**Which of the crystals that contain zinc has the wanted mean nearest-neighbour distance**

Target: a mean nearest-neighbour distance of 1.976 Å, within 0.020 Å. The candidates are 9 crystals that contain zinc. We run PBE+U calculations in VASP, one crystal after another. The table below gives the known mean atomic mass of each candidate.

```
candidate    structure  mean atomic mass (u)
Zn5CdTe3Se3       P3m1                    88
Zn4Se3S            R3m                    66
MgZnO2           P-4m2                    30
HgZnTe2           P3m1                   130
ZnCuRh4O8        F-43m                    48
CdZnS2           P-4m2                    60
MgZn2O3           P3m1                    34
ZnO           wurtzite                    41
ZnCdO2           P-4m2                    52
```

In earlier results for crystals that contain zinc, candidates whose mean atomic mass is higher mostly have a mean nearest-neighbour distance that is larger. We rely on this when choosing.

The search begins with ZnCdO2, which gives 2.043 Å.

The result is above the target. The next candidate should have a lower mean atomic mass. We take ZnCuRh4O8, whose mean atomic mass is 48 u, and get 2.017 Å.

Since the value is too high, we look for a lower mean atomic mass. ZnO has 41 u. It gives 1.965 Å.

This crystal meets the target of 1.976 Å within the tolerance. We stop here, after three runs.